Crystals that contain boron: search for a set formation energy

The aim was to find which of 12 crystals that contain boron had a formation energy of −0.5718 eV/atom, within 0.0200 eV/atom. The formation energy was calculated with HSE06 in VASP, one candidate at a time. The volume per atom of each candidate was known from earlier calculations and is listed in the table below.

| candidate | structure | volume per atom (Å³) |
|---|---|---|
| CuBSeS | P-4 | 15.505 |
| ScBN2 | P3m1 | 10.144 |
| AlBN2 | R3m | 8.127 |
| B2AsP | P-4m2 | 12.514 |
| TlCu2BSe4 | I-4 | 21.192 |
| GaBAsP | Pmm2 | 16.695 |
| Ga2B3N5 | Cm | 7.768 |
| Ga3BN4 | P-43m | 9.758 |
| CuBSeS | I2_12_12_1 | 15.490 |
| In2BP3 | Imm2 | 20.054 |
| Ga2BP3 | Imm2 | 17.015 |
| AlAg2BSe4 | I-4 | 21.869 |

In earlier results for crystals that contain boron, those with a larger volume per atom had mostly shown a higher formation energy. The candidates were selected on this basis.

1. Calculation began with In2BP3, whose formation energy came out at −0.1352 eV/atom.
2. The value lay above the target. B2AsP, with a smaller volume per atom of 12.514 Å³, was calculated next and gave −0.2934 eV/atom.
3. This was too high, so a crystal with a smaller volume per atom came next: Ga2B3N5, with 7.768 Å³. It gave −0.7440 eV/atom.
4. From the last two results, a straight line gave a volume per atom of roughly 9.582 Å³ for the target. Ga3BN4, with 9.758 Å³, was nearest among those left and gave −0.5649 eV/atom.

With this result, the crystal that had been sought was found after four runs.